We look for the biaxial strain in the (001) plane at which ZrNbCrN3 (I4mm) has an in-plane stress of -2.4 GPa. A deviation of up to 0.5 GPa is accepted. Each run is a PBE calculation with the unnamed code. The list of possible settings is fixed: -1, -0.5, +0.5 and +1 %. Runs at other settings are not possible.

Starting point: +1 %. This gives 5.1 GPa. The search stands at a value that is too high. It is known that more stretching needs more tensile stress. Following that, the next setting is -0.5 %. It gives -2.7 GPa. That is close enough to -2.4 GPa. We stop after two runs.